This part of the report searches for the thickness of a film with (11-20) faces that gives VMoN2 (P-6m2) a surface energy of 2.59 J/m², within 0.01 J/m², based on calculations with PBE in VASP. Only the settings 4.2, 5.6, 7.1 and 8.5 Å were available for the runs.

At 5.6 Å, the first calculation gives 2.50 J/m². Because the value is too low and the direction is not yet known, the next run was made at 8.5 Å, and it gives 2.45 J/m².

Since the last change moved the value away from the target, I went to the other side instead, to 4.2 Å, where the result is 2.59 J/m². That is within the tolerance, so this run concluded the search.